Here are 8 crystals of the Cu3Au type. We want one whose density comes to 5.584 g/cm³, within 0.600 g/cm³. Candidates are calculated one after another with PBE in VASP 6.6.1. Each candidate comes with a known mean atomic mass:

```
candidate  mean atomic mass (u)
SbS3                      54.48
HfRe3                    184.28
Co3O                      48.20
Sb3P                      99.06
CsAl3                     53.46
RuW3                     163.15
Hf3Re                    180.42
Mg3C                      21.23
```

Past calculations on crystals of the Cu3Au type point to a trend. A higher mean atomic mass mostly comes with a higher density. This guides the choice of candidates. The first calculation is for Mg3C. It yields 2.319 g/cm³. The result is too low. The next pick is SbS3, with a higher mean atomic mass of 54.48 u. It returns 4.759 g/cm³. This is below the target. A candidate with a higher mean atomic mass should help, and Sb3P has one, at 99.06 u. Its result is 6.742 g/cm³. What the search needed was a crystal with a mean atomic mass between 54.48 u and 99.06 u. Both the results so far and the rule guiding the search point to that range. Among the candidates not yet tried, none lies inside it. SbS3 came nearest, with 4.759 g/cm³.